### Si2GeO6 (C2): volume per atom controlled by biaxial strain in the (001) plane

To locate the biaxial strain in the (001) plane that brings the volume per atom of Si2GeO6 (C2) to 13.535 Å³ (tolerance 0.020 Å³), we carried out a series of PBE calculations with VASP 6.6.1. Calculations are available only at the following settings: -0.5, 0, +0.5 and +1 %.

The first setting, 0 %, gives a value of 13.654 Å³.

It is known that stretching a crystal usually gives it more volume. As the value so far was too high, the search moved to −0.5 %, where the result was 13.542 Å³.

The result is within the tolerance, so no further runs were required.